This section seeks the strain along [110] under uniaxial stress at which ZrHfN2F2 (P-4m2) attains a mean nearest-neighbour distance of 2.2325 Å, to within 0.0009 Å, using PET-MAD-S 1.6 as implemented in UPET 0.3.1. Calculations are available only at 0, +1, +2 and +3 %, so the answer can be given only in terms of these settings.

The first setting tried is 0 %, which gives 2.2269 Å.

It is established that stretching a crystal usually moves its atoms apart. As the value found up to this point is too low, the search continued at +2 %, where the calculation gave 2.2381 Å.

Drawing a straight line through the two most recent runs places the target at roughly +1.0 %, so the next run is made at the nearest available setting, +1 %, and gives 2.2325 Å.

Since this agrees with the target of 2.2325 Å within the tolerance, no further runs are needed.